At which biaxial strain in the (0001) plane does the effective hole mass of MgZnSeS (P3m1) come to 0.48 mₑ, within a tolerance of 0.02 mₑ? This is established through calculations with PBE using VASP. Only the settings -1.5, 0, +1.5 and +3 % are accessible to calculation.

At 0 %, the first run produces a value of 0.52 mₑ. As the value is too high and the direction of change is not yet known, a second run at +3 % is performed, with a result of 0.43 mₑ.

A linear estimate based on the last two results places the target near +1.3 %. The run is therefore made at +1.5 %, the closest available setting, and yields 0.51 mₑ. No available setting reproduces the target of 0.48 mₑ within the tolerance. It lies between the results for the neighbouring settings +1.5 % and +3 %, of which +1.5 % comes closer, giving 0.51 mₑ. A straight line through the two results reaches the target at approximately +2.1 %.